How the in-plane stress of Ba2Cu2AsP (P-6m2) depends on biaxial strain in the (10-10) plane: status of the search

My target is an in-plane stress of -2.230 GPa for Ba2Cu2AsP (P-6m2), with a tolerance of 0.400 GPa. I vary the biaxial strain in the (10-10) plane and calculate each setting with r2SCAN in VASP 6.6.1. For this question I am limited to the settings -3, -1.5, +1.5 and +3 %, and I cannot place runs between them.

I started at +1.5 %, which gives 1.752 GPa. The value so far was too high. Since more stretching needs more tensile stress, I moved to -3 %, on the side this points to, and obtained -4.176 GPa.

A straight line through the last two runs reaches the target at about -1.5 %. The nearest available setting is -1.5 %, which gives -2.036 GPa. This is within the tolerance, so I stopped the search after three runs.